## Tuning the bulk modulus of ZnHg2Te3 (Imm2) by share of Te replaced by S

We searched for the share of Te replaced by S that brings the bulk modulus of ZnHg2Te3 (Imm2) to 55.69 GPa within 2.00 GPa, calculating each setting with PET-MAD-S 1.6 in UPET. The available runs are restricted to 0, 33.3, 66.7 and 100 %, and intermediate settings were not computed.

Starting at 33.3 %, we obtain 46.49 GPa. The value is below the target, but a single run gives no direction, so we tried 100 % next and obtained 60.27 GPa. A straight line through the last two runs reaches the target at about 78 %. The nearest available setting is 66.7 %, which gives 52.37 GPa. No setting meets the tolerance. The target of 55.69 GPa lies between the results at the neighbouring settings 66.7 % and 100 %, but neither is close enough. The nearest is 66.7 %, with 52.37 GPa, and a straight line between the two results reaches the target at about 81 %.